**Which biaxial strain in the (001) plane gives BaSn2PbO6 (P4/mmm) the minimum direct gap we want?**

The task is to find the biaxial strain in the (001) plane at which BaSn2PbO6 (P4/mmm) has a minimum direct gap of 2.956 eV, within 0.020 eV. I use HSE06@PBE in GPAW 26.7.0 for the calculations. I took crystal structures that had already been relaxed with PBE. I can only run the calculations at -1.6, -0.8, 0, +0.8 and +1.6 %, so the answer must be picked from these settings.

Starting at 0 %, I obtain 3.073 eV.
Too high, but from one point I do not know which way to move. A second run at −0.8 % gives 3.196 eV.
The linear estimate from the last two runs is about +0.76 %. I use +0.8 %, the nearest available setting, which gives 2.947 eV.
That is within the tolerance, which ends the search.

The following table gathers the runs described above, listed in the order I ran them.

\begin{tabular}{lr}
\hline
strain (\%) & minimum direct gap (eV) \\
\hline
0 & 3.073 \\
-0.8 & 3.196 \\
0.8 & 2.947 \\
\hline
\end{tabular}